Calculations with r2SCAN in VASP 6.6.1 are used to find out which biaxial strain in the (001) plane brings the in-plane stress of TiVSi4 (F222) to -5.927 GPa, to within 1.000 GPa. No settings other than -3, -1.5, +1.5 and +3 % can be used in the calculations.

The first run, at +3 %, gives 9.044 GPa. At this stage the value is too high. Since more stretching needs more tensile stress, the search moved to -1.5 %, and the calculation there gave -6.004 GPa. Since this lies within the tolerance, no further runs are needed.